Target: a band gap of 1.92 eV, within 0.20 eV. Candidates: 13 crystals of space group R32. Method: r2SCAN in VASP, one candidate per run.

Values of mean nearest-neighbour distance for each candidate, from earlier calculations, are listed below.

| candidate | mean nearest-neighbour distance (Å) |
|---|---|
| KBe2BH2O3 | 1.5515 |
| CdSnO3 | 2.1117 |
| HfAl2PbO6 | 1.9683 |
| Au5Pd | 2.8575 |
| Mo3P2C | 2.3502 |
| MgAl2SnO6 | 1.9069 |
| TaW2N3 | 2.2023 |
| LaRu2BiO6 | 2.1045 |
| Ba3Al3SiGe2 | 2.8604 |
| Sc2PbB2S7 | 2.0393 |
| SrSc2B2O7 | 1.6053 |
| CaTiAl2O6 | 1.8907 |
| Ru5Mo3 | 2.5045 |

Earlier results show that band gaps of crystals of space group R32 mostly fall as their mean nearest-neighbour distances rise. The choice of candidates follows this.

Starting with Mo3P2C, the result is 0.00 eV.

Below target. Next is HfAl2PbO6, with a smaller mean nearest-neighbour distance (1.9683 Å). Result: 2.81 eV.

The linear estimate is a mean nearest-neighbour distance of about 2.0893 Å. Among the candidates not yet calculated, LaRu2BiO6 is closest with 2.1045 Å. It gives 0.00 eV.

A linear estimate from the last two results gives a mean nearest-neighbour distance of roughly 2.0114 Å. The closest remaining candidate is Sc2PbB2S7 (2.0393 Å), with a result of 2.52 eV.

The four runs completed do not yield the wanted crystal. Taken together with the search rule, they bound its mean nearest-neighbour distance between 2.0393 Å and 2.1045 Å. None of the candidates not yet computed has a mean nearest-neighbour distance in that interval, so the search stops here. The closest result was Sc2PbB2S7's, at 2.52 eV.